Among 11 crystals of space group I-4m2, we look for one whose formation energy equals −0.70 eV/atom to within 0.10 eV/atom. The formation energy is calculated with WC in SIESTA, one candidate after another.

Before starting, we list the mean nearest-neighbour distance of each candidate, which is known from earlier calculations.

| candidate | mean nearest-neighbour distance (Å) |
|---|---|
| Al5AsP4 | 2.390 |
| PdPtSi | 2.467 |
| HfSi2GeO8 | 1.706 |
| MgCu2SeS2 | 2.295 |
| Ga5AsP4 | 2.383 |
| ZrHf2TaN4 | 2.234 |
| HfTiGe2O8 | 1.812 |
| TiNbO4 | 1.992 |
| In5AsP4 | 2.571 |
| Si2Ge3Sn | 2.467 |
| MgZn2S3 | 2.364 |

Within crystals of space group I-4m2, earlier results show that a higher formation energy is mostly found together with a larger mean nearest-neighbour distance, and we let this guide the choice. Our first choice is ZrHf2TaN4, for which we obtain −1.96 eV/atom. To raise the result, a candidate with a larger mean nearest-neighbour distance is selected: In5AsP4 (2.571 Å), giving −0.19 eV/atom. This is too high, so a crystal with a smaller mean nearest-neighbour distance is chosen next: PdPtSi, with a mean nearest-neighbour distance of 2.467 Å. It gives −0.67 eV/atom. That falls within the tolerance, so the search ends here with this crystal after three runs.